The task is to find, among 12 crystals of space group R3m, a crystal whose Young's modulus is 76.03 GPa, within 8.00 GPa. Each candidate is calculated in turn with PET-OMAD-S as implemented in UPET 0.3.1. The mean nearest-neighbour distance of each candidate is known from earlier calculations and is listed in the following table.

```
candidate   mean nearest-neighbour distance (Å)
SiSn2Pb5                                  2.817
Zn3CdSe3S                                 2.407
Y2Sc2InN5                                 2.316
Al3BAs4                                   2.311
Ga4In3As7                                 2.499
Zn4CdSeS4                                 2.355
Mg4Si3SnN8                                1.827
NbVPC                                     2.194
Si7Ge                                     2.355
BaSrIN                                    2.872
Zn4Te3Se                                  2.556
MgZnTe2                                   2.671
```

For crystals of space group R3m, earlier results indicate that the Young's modulus is mostly lower when the mean nearest-neighbour distance is larger. The search makes use of this. The search begins with NbVPC. Its Young's modulus is 244.41 GPa. The value exceeds the target, so we turn to a larger mean nearest-neighbour distance and calculate BaSrIN (2.872 Å), which yields 52.98 GPa. The last two results define a straight line that reaches the target at a mean nearest-neighbour distance of about 2.790 Å. The nearest candidate still available is SiSn2Pb5, with 2.817 Å, and its result is 31.56 GPa. Contrary to the rule of thumb, SiSn2Pb5 takes the result further from the target. The mean nearest-neighbour distance evidently does not decide alone, and we continue. With the result below the target, we continue with MgZnTe2, whose mean nearest-neighbour distance is smaller at 2.671 Å. It gives 41.21 GPa. Because this is too low, the search moves to Zn4Te3Se, a crystal with a smaller mean nearest-neighbour distance of 2.556 Å. Its result is 62.31 GPa. From the last two results, a linear estimate suggests a mean nearest-neighbour distance of about 2.481 Å. We therefore calculate Ga4In3As7, whose mean nearest-neighbour distance of 2.499 Å is the closest left, and obtain 75.93 GPa. With this result, the crystal sought has been found, after six runs in total.